### Search among crystals that contain magnesium for a target minimum direct gap

Using PBEsol in FLEUR, we calculate the minimum direct gap of 12 crystals that contain magnesium one by one until one reaches 2.66 eV within 0.10 eV. For guidance, the table gives the mean atomic mass of every candidate, already known.

```
candidate           mean atomic mass (u)
MgZnTe2 (R3m)                       86.2
KMgBi (P4/nmm)                      90.8
MgZn3O4 (Pmm2)                      35.6
MgF2 (rutile)                       20.8
Mg3ZnO4 (R-3m)                      25.3
Mg2GeO4 (spinel)                    26.5
MgSiN2 (I-42d)                      20.1
Mg2ZnO3 (Pmmm)                      27.0
MgZn3Te2Se2 (P3m1)                  79.2
LaLuMgO4 (I4mm)                     57.5
BaMgZrHfO6 (Pmmm)                   52.7
MgCdTeSe (Pmm2)                     85.8
```

Among crystals that contain magnesium, a higher mean atomic mass has mostly gone with a smaller minimum direct gap in earlier results, and the choice follows this.

The first calculation, for MgZn3Te2Se2, gives 0.71 eV. The value falls short, so we choose a lower mean atomic mass. BaMgZrHfO6, with 52.7 u, gives 2.07 eV. A straight line through the last two results puts the target at a mean atomic mass of about 41.2 u. Of the remaining candidates, MgZn3O4 comes nearest (35.6 u) and gives 1.16 eV. With MgZn3O4, the value moved away from the target despite the guide, so mean atomic mass does not account for everything. Further candidates follow. Since the value is too low, we pick MgSiN2, whose mean atomic mass is lower at 20.1 u. The result is 3.57 eV. A straight line through the last two results meets the target at a mean atomic mass of about 26.0 u, so we calculate Mg2GeO4, the nearest remaining at 26.5 u, and get 3.24 eV. Since the value is too high, we pick Mg2ZnO3, whose mean atomic mass is higher at 27.0 u. The result is 2.60 eV. The target of 2.66 eV is met, and the search ends with this crystal.